Screening crystals that contain molybdenum for a target bulk modulus

One at a time, candidates from 12 crystals that contain molybdenum are calculated with rVV10 in the unnamed plane-wave code, until one shows a bulk modulus of 47 GPa within 1 GPa. For each candidate, the formation energy is already known from earlier calculations:

| candidate | formation energy (eV/atom) |
|---|---|
| TiMo3Se8 (P-6m2) | -0.67 |
| NbMoS4 (C2/m) | -1.06 |
| W3MoS8 (P-6m2) | -0.92 |
| Mo3Te5Se (R3) | -0.16 |
| WMoTe4 (Pmma) | -0.08 |
| MoSe2 (Pa-3) | -0.15 |
| TiMo3S8 (P-6m2) | -1.04 |
| W3MoSe2S6 (P3m1) | -0.81 |
| WMoSe4 (P-6m2) | -0.53 |
| WMoS4 (P-6m2) | -0.93 |
| WMo3Te8 (Imm2) | -0.13 |
| Mo4Te3Se3S2 (P3m1) | -0.49 |

For crystals that contain molybdenum, earlier results suggest that the bulk modulus is mostly lower where the formation energy is higher. The choice of candidates follows this trend.

The search starts with WMoSe4, whose bulk modulus comes out as 51 GPa. Since the value is too high, the search turns to a higher formation energy, choosing Mo4Te3Se3S2 (-0.49 eV/atom). It gives 47 GPa. This is the crystal the search was looking for, found after two runs.